Adjusting the biaxial strain in the (0001) plane to reach a set volume per atom in Rb3As (P6_3/mmc)

At which biaxial strain in the (0001) plane does the volume per atom of Rb3As (P6_3/mmc) come to 44.25 Å³, within 0.20 Å³? This was determined from PBE+D4 calculations performed in CP2K 2026.2. Runs are available at -2, -1, 0, +1 and +2 % and at no other settings.

The first calculation, at −2 %, gave 43.42 Å³.

The value obtained so far was too low. Since stretching a crystal usually gives it more volume, the next run used 0 %, which gave 44.87 Å³.

From a linear estimate through the last two runs, the target should be reached at roughly −0.9 %. At −1 %, the closest accessible setting, the value was 44.15 Å³.

With this value inside the tolerance, the search was concluded.

The following table gathers every run mentioned in this section, arranged in the order in which each was made.

```
strain (%)  volume per atom (Å³)
−2                         43.42
0                          44.87
−1                         44.15
```